The aim is to find the biaxial strain in the plane normal to [001] at which ZrSi2 (Cmcm) has a shortest interatomic distance of 2.438 Å, to within 0.001 Å. Calculations were carried out with PBE in the unnamed code. Calculations are available only at -3.9, -2.9, -2.8, 0 and +1.21 %.

The search begins at 0 %, where the result is 2.420 Å. This is below the target. Since a single run does not show which direction to take, a second run is made at -2.9 %, giving 2.431 Å.

According to a straight line through the last two values, the target should be met at roughly -4.75 %. The run at -3.9 %, the nearest setting available, gives 2.438 Å. As this lies within the tolerance around the target value, 2.438 Å, the search stops here after three runs.

The complete set of runs, in the order in which they were made, is given in the following table.

| strain (%) | shortest distance (Å) |
|---|---|
| 0 | 2.420 |
| -2.9 | 2.431 |
| -3.9 | 2.438 |